Using PBE0@PBE in GPAW 26.7.0, we searched for the strain along the line at right angles to a shortest lattice vector under uniaxial stress giving an ionisation energy of 6.769 eV for InSe (single layer), to within 0.004 eV. Structural relaxation had been done separately, with PBE. The search was limited to the settings for which runs were possible, namely -1.2, 0, +1.2 and +2.4 %.

A first run at +2.4 % gave 6.710 eV. Because the first run, at an extreme setting, already gave a value that was too low, the search could only move in one direction. 0 % came next and gave 6.769 eV. This met the target of 6.769 eV within the tolerance after two runs in total.